**The volume per atom of Si3Ge (R3m) as a function of biaxial strain in the (0001) plane**

The aim is to find the biaxial strain in the (0001) plane at which the volume per atom of Si3Ge (R3m) reaches 22.082 Å³, within 0.070 Å³. This is determined by a series of Tersoff calculations in LAMMPS. Within this study, a crystal can be evaluated at 0, +1.5, +3 and +4.5 % only.

At +3 %, the initial calculation yields 21.599 Å³.

The result up to this point is too low. Given that stretching a crystal usually gives it more volume, the setting +4.5 % is examined next. It gives 22.097 Å³.

The result lies within the tolerance, so the search is concluded.